How the strain along [0001] under uniaxial stress was adjusted to set the reflectance at 589 nm of Mg4ZnHgAs4 (P3m1)

In this example we wanted to know at which strain along [0001] under uniaxial stress the reflectance at 589 nm of Mg4ZnHgAs4 (P3m1) reached 40.28 %, within 0.07 %. We answered this with r2SCAN calculations in VASP. We could only run calculations at -4.5, -3, -1.5 and 0 %, so we limited the search to these settings.

At 0 %, the first calculation gave 41.59 %. We had started at one end of the range, and the result there was already too high. Because no setting lay further out on that side, the search could only continue in the other direction. The next run used -1.5 % and returned 41.41 %. The last step went the right way but not far enough. We moved further, to -4.5 %, and got 40.28 %. This was within the tolerance, so the search stopped here.